# Which biaxial strain in the (100) plane brings the in-plane stress of ZrSi2GeO8 (P2/m) to its target value

The question for this part of the work was at what biaxial strain in the (100) plane the in-plane stress of ZrSi2GeO8 (P2/m) comes to 8.027 GPa, within 0.800 GPa. We answered it with PET-OMat-S calculations in UPET. The set of settings we were able to run comprises -2, -1, +1 and +2 % and nothing else.

Our starting point was -1 %, where the calculation gave -3.942 GPa. The value obtained so far was too low, and since more stretching needs more tensile stress, the search moved to +1 %, which gave 3.936 GPa. A straight line through the last two runs reaches the target at about +2.0 %. The nearest available setting is +2 %, and the run there gave 7.700 GPa. The target of 8.027 GPa is therefore met at +2 %, where the value is 7.700 GPa, and three runs were needed to get there.